## The pressure required for a given density of SiGe2SnO8 (Imm2)

For SiGe2SnO8 (Imm2), the pressure is sought at which the density equals 6.13 g/cm³, within 0.01 g/cm³. Calculations with rigid-ion Morse, carried out in LAMMPS, provide the answer. The available settings are restricted to 0, 4, 8 and 12 GPa, and no intermediate values can be computed.

The initial run is made at 0 GPa. It gives 5.95 g/cm³. The next run uses 4 GPa and gives 6.04 g/cm³. This setting was chosen because the value so far was too low, and pressure raises the density. On a linear estimate from the preceding two runs, the target should be met near 8.0 GPa. The next run is at 8 GPa, the nearest setting available, and gives 6.12 g/cm³. The run at 8 GPa, giving 6.12 g/cm³, satisfies the target of 6.13 g/cm³. In all, three runs were made.